### Biaxial strain in the (100) plane as a control on the density of ZrHf2TiSi4 (Pm)

Using PET-OMAD-S in UPET, we look for the biaxial strain in the (100) plane that brings the density of ZrHf2TiSi4 (Pm) to 7.888 g/cm³, allowing a tolerance of 0.020 g/cm³. Calculations are available only at the following settings: -1.5, -0.75, 0, +0.75 and +1.5 %.

Starting at -0.75 %, the result is 7.809 g/cm³.

The current value is too low, and the physics offers a clear guide here: stretching a crystal usually lowers its density. Following this, the search turns to -1.5 %, where the value is 7.895 g/cm³.

That result is close enough to the target, so no further runs are needed. In total the search took two runs.

Between the calculated points, exactly 7.888 g/cm³ corresponds to roughly -1.439 %.